Using SevenNet with SevenNet-0, we search for the pressure at which the change in volume per atom of ReO3 (ReO3 type) equals -3.9 % to within 0.2 %. For this question, results are available only for 5, 10, 15 and 20 GPa.

We start with 20 GPa and obtain -6.8 %. Since the first run sat at an extreme setting and gave too low a value, only one direction is left to search. The next run used 15 GPa. It gave -5.4 %. If we draw a straight line through the last two results, it meets the target near 9.6 GPa. We therefore run at 10 GPa, the closest available setting, and obtain -3.8 %. The result is within the tolerance of the target value, so no further runs are needed. In total the search took three runs.

For reference, here are all of these runs again, in the order in which they were made.

| pressure (GPa) | change in volume (%) |
|---|---|
| 20 | -6.8 |
| 15 | -5.4 |
| 10 | -3.8 |